At which strain along [001] under uniaxial stress does Ni3P (I-4) attain a transverse strain of -0.8 %, within 0.1 %? MACE-MPA-0 calculations in MACE address this. The accessible settings are limited to -2.4, -1.2, +1.2 and +2.4 %.

Starting from -2.4 %, the result is 0.9 %.

At this stage the result is too high. It is known that a crystal that is stretched in one direction usually shrinks across it. The search therefore moves to -1.2 %, which yields 0.5 %.

From a straight line through the two latest results, the target lies near +2.7 %. We use +2.4 %, the closest setting, and obtain -0.9 %.

Since this matches the target of -0.8 % within the tolerance, no further runs are needed.

In order of execution, the calculations discussed above are as follows.

```
strain (%)	transverse strain (%)
-2.4	0.9
-1.2	0.5
2.4	-0.9
```